Using ABINIT 10.8.3 with PBEsol, we vary the pressure for ScP (rock salt) until its lattice parameter a comes to 5.180 Å, within 0.010 Å. Calculations can be done at 0, 4, 8 and 16 GPa only, which sets the resolution of the answer.

A first run at 8 GPa yields 5.132 Å.
The current result is too low, and pressure usually shortens the lattice parameters. The search accordingly continues with 4 GPa and obtains 5.186 Å.
This is within the tolerance, so the search stops here.
Between the calculated points, 5.180 Å itself would fall at roughly 4.44 GPa.